### Adjusting the share of Ti replaced by V to set the density of states near the Fermi level of TiSi (Pnma)

For TiSi (Pnma), the question is which share of Ti replaced by V brings the density of states near the Fermi level to 0.48 states/eV per atom, within 0.01 states/eV per atom. Runs with r2SCAN in the unnamed code settle it. All crystal structures were first relaxed with a different method, namely PBE, and then used in these calculations. Only a discrete set of settings can be examined here, namely 0, 6.25, 12.5 and 25 %.

We begin at 6.25 % and obtain 0.40 states/eV per atom. The result falls short of the target. One run cannot show the direction, so we try 25 % as well and obtain 0.48 states/eV per atom. That is within the tolerance, and the search stops here.